We look for a crystal with an effective hole mass of 1.62 mₑ, within 0.04 mₑ, among 12 crystals with the rock-salt structure, calculating one candidate after another with PBEsol in VASP.

Here are the candidates alongside their minimum direct gap, as found in earlier calculations.

```
candidate  minimum direct gap (eV)
LiH                           2.72
SrO                           3.24
RbH                           2.69
CsH                           2.05
NaH                           4.51
SrTe                          2.31
SrS                           2.76
KH                            3.25
RbCl                          4.89
ZnO                           2.22
CaS                           3.00
PbTe                          0.65
```

For crystals with the rock-salt structure, past results indicate that the minimum direct gap and the effective hole mass tend to rise together. A larger minimum direct gap therefore points to a larger effective hole mass, which informs the next choice.

1. For ZnO, the first crystal calculated, the effective hole mass is 0.76 mₑ.
2. To bring the value up, the next choice has a larger minimum direct gap: NaH, at 4.51 eV, giving 1.41 mₑ.
3. Too low, so we turn to a larger minimum direct gap, choosing RbCl (4.89 eV), which gives 1.64 mₑ.

That settles it: this is the crystal that meets the target of 1.62 mₑ.